**Finding a crystal with a wanted effective hole mass among crystals that contain sulfur**

We want to find, among 12 crystals that contain sulfur, one with an effective hole mass of 2.84 mₑ give or take 0.02 mₑ. Each candidate is calculated in turn using SIESTA 5.4.2 with PBEsol. The geometries going into these calculations come from a prior relaxation with r2SCAN. From earlier calculations, the band gap of every candidate is already known:

| candidate | structure | band gap (eV) |
|---|---|---|
| Cs4Au6S5 | P31m | 2.32 |
| Mg5Te4S | I-4m2 | 2.24 |
| MgCd5S6 | P31m | 1.54 |
| Zn7Se3S4 | R3m | 1.60 |
| MgPbSeS | P-6m2 | 0.78 |
| Zn3Cd3Te4SeS | Pm | 0.33 |
| Cd2Ag4GeSnS8 | Pm | 0.54 |
| Cd12TeSe2S9 | P31m | 0.54 |
| Ga2HgS4 | I-4 | 1.77 |
| Mg4Ga2Ag2Se7S | Pm | 1.63 |
| Mg4Hg2SeS5 | P3m1 | 0.57 |
| Li4Nb4SO7 | Cm | 1.34 |

Among crystals that contain sulfur, a larger band gap has mostly gone with a larger effective hole mass in earlier results, and the search uses this to choose candidates. We start with Mg5Te4S, which gives 0.46 mₑ. Below target. Going to a larger band gap, we calculate Cs4Au6S5 (2.32 eV) and get 2.83 mₑ. Since the value is within the tolerance, this is the crystal the search was meant to find.